To find which of 11 crystals that contain barium has an effective hole mass of 1.1 mₑ within 0.1 mₑ, I calculated the candidates one by one using FLEUR MaX-R8.1 at the PBE level. All structures had first been relaxed using PBEsol.

Earlier calculations provide the following values of the band gap for the candidates.

| candidate | band gap (eV) |
|---|---|
| BaS (rock salt) | 2.2 |
| BaTe (rock salt) | 1.6 |
| BaMg2Sb2 (P-3m1) | 0.9 |
| BaMg2As2 (P-3m1) | 1.1 |
| BaCl2 (P-62m) | 4.6 |
| Ba4GeTe4Se (R3m) | 0.8 |
| BaLi2S2 (P-3m1) | 2.8 |
| Ba4Se3O (Pm-3m) | 1.4 |
| BaInAs (P3m1) | 0.5 |
| BaCaO2 (P-6m2) | 2.7 |
| Ba3Bi2O6 (I4/mmm) | 0.4 |

In earlier results for crystals that contain barium, those with a larger band gap mostly had a larger effective hole mass. I relied on this when choosing the next candidate.

A first calculation for BaInAs gave 0.2 mₑ.

This is too low, so I turned to a crystal with a larger band gap: BaLi2S2, whose band gap is 2.8 eV. It gave 0.7 mₑ.

From the last two results, a linear estimate pointed to a band gap of about 4.6 eV. Among the remaining candidates, BaCl2 was closest, with 4.6 eV, and its result was 1.1 mₑ.

With this result inside the tolerance, this crystal is the one sought, found after three runs.